## Finding the biaxial strain in the (111) plane that gives Li2O (antifluorite) a chosen minimum direct gap

This search uses HSE06@PBE in GPAW 26.7.0 to find the biaxial strain in the (111) plane at which Li2O (antifluorite) reaches a minimum direct gap of 7.098 eV within 0.020 eV. Keep in mind that a different method, PBEsol, was used to relax the crystal structures before these calculations were done. Runs were not possible at arbitrary settings. We could use -1.2, 0, +1.2 and +2.4 % and no others.

To start, we try +1.2 %, which gives 6.930 eV.

The result lies below the target, but from a single run the right direction is unknown. A run at +2.4 % gives 6.751 eV.

From a linear estimate based on the last two runs, about +0.1 % should reach the target. The closest setting available is 0 %, giving 7.096 eV.

That is close enough to the target of 7.098 eV, and no further runs were needed. In total the search took three runs.